This search looks for the pressure that brings the lattice parameter c of As4SeO (Pc) to 3.7253 Å, within 0.0020 Å, using rev-vdW-DF2 in VASP. The settings open to us are limited to 0, 1, 2, 3 and 4 GPa.

The first run, at 0 GPa, gives 3.7731 Å.

Current result too high, and pressure usually shortens the lattice parameters, so the search moves to 1 GPa. Result: 3.7618 Å.

The last two runs give a linear estimate of about 4.2 GPa. Nearest available: 4 GPa, with 3.7264 Å.

This is within the tolerance, so the search ends.